**A target band gap among crystals of space group R-3**

Among 17 crystals of space group R-3, we look for one with a band gap of 3.76 eV, to within 0.20 eV. Calculations use r2SCAN in VASP, one candidate per run.

The table below lists the formation energy for each candidate, taken from earlier calculations.

| candidate | formation energy (eV/atom) |
|---|---|
| LuScB2S6 | −1.3135 |
| Al10CuW | −0.0153 |
| BiSbO3 | −1.2936 |
| CdSiO3 | −2.2353 |
| La2MgGeO6 | −3.1815 |
| TaNbAl10 | −0.2429 |
| Sr3WO6 | −2.9978 |
| AlInSe3 | −0.7810 |
| CdTiO3 | −2.5747 |
| Lu2YAlO6 | −3.6254 |
| Y3Pd4 | −0.9575 |
| CoPtCl6 | −0.6960 |
| Pd3PtAs8 | −0.4241 |
| BaSbO3 | −2.2717 |
| LuInO3 | −2.8407 |
| La2MgTiO6 | −3.6251 |
| TiNiO3 | −2.5140 |

Earlier results for crystals of space group R-3 point to a trend. A higher formation energy mostly comes with a smaller band gap, so we pick candidates accordingly.

The calculation for TaNbAl10, our first candidate, gives a band gap of 0.00 eV.

Because the result is too low, Sr3WO6 is calculated next. Its formation energy of −2.9978 eV/atom is lower, and it yields 3.65 eV.

The result is close enough to 3.76 eV, so we have found the crystal we were after.